Which pressure gives Zr2HfO6 (P-3m1) the mean nearest-neighbour distance we want

The question here is at which pressure the mean nearest-neighbour distance of Zr2HfO6 (P-3m1) reaches 2.1839 Å, within 0.0010 Å. We answer it with MACE-MPA-0 calculations in MACE. The available settings are 0, 2.5, 5, 7.5 and 10 GPa, and no others can be run.

The first run, at 0 GPa, gives 2.2083 Å.
So far the result is too high. The physics helps here: pressure usually brings the atoms closer together. Following that, we go to 5 GPa, which gives 2.1941 Å.
A straight line through the last two runs reaches the target at about 8.6 GPa. The nearest available setting is 7.5 GPa, which gives 2.1875 Å.
From a straight line through the last two points, the target should be at roughly 8.9 GPa. At 10 GPa, the nearest setting, we get 2.1812 Å.
Neither 7.5 GPa nor 10 GPa gets within the tolerance, even though the target of 2.1839 Å lies between their results and no other setting sits between them. 10 GPa comes closest with 2.1812 Å. Drawing a straight line between the two results gives about 8.9 GPa for the target.